## A search over biaxial strain in the (110) plane for a chosen maximum atomic spin moment of CaCoAgAs2 (I-4m2)

For CaCoAgAs2 (I-4m2), the question was at which biaxial strain in the (110) plane its maximum atomic spin moment would equal 0.769 μB, to within 0.006 μB. Runs with PBEsol in VASP were made to answer it. Runs were possible at -2.25, -1.5, -0.75 and 0 % and at no intermediate or further settings.

Starting at 0 %, the first result was 0.817 μB. Since the first run was at the limit of the range and gave too high a value, every remaining candidate lay on one side of it. The following run used −1.5 % and returned 0.754 μB.

Since the target fell between the values at −1.5 % and 0 %, −0.75 % was chosen next. It gave 0.782 μB. No setting met the tolerance. The neighbouring settings −1.5 % and −0.75 % bracketed the target of 0.769 μB, and the nearer result came from −0.75 %, at 0.782 μB. Linear interpolation between them placed the target at about −1.10 %.